This part of the work searches over pressure for Y (hcp) until its mean nearest-neighbour distance matches 3.4654 Å to within 0.0070 Å, using PBEsol calculations in ABINIT 10.8.3. Only 0, 1.5, 3, 4.5 and 6 GPa are open to us as settings for the runs.

The first run, at 0 GPa, gives 3.4860 Å.
Our current value is too high, and pressure usually brings the atoms closer together. That tells us which side to search, so the next setting was 3 GPa, giving 3.4160 Å.
The linear estimate from the two most recent runs is about 0.9 GPa, so we went to the nearest available setting, 1.5 GPa. That gives 3.4490 Å.
The search ends without a match. The target of 3.4654 Å falls between the results for 0 GPa and 1.5 GPa, two neighbouring settings, yet both miss the tolerance. 1.5 GPa comes closest at 3.4490 Å, and interpolating linearly puts the target at roughly 0.8 GPa.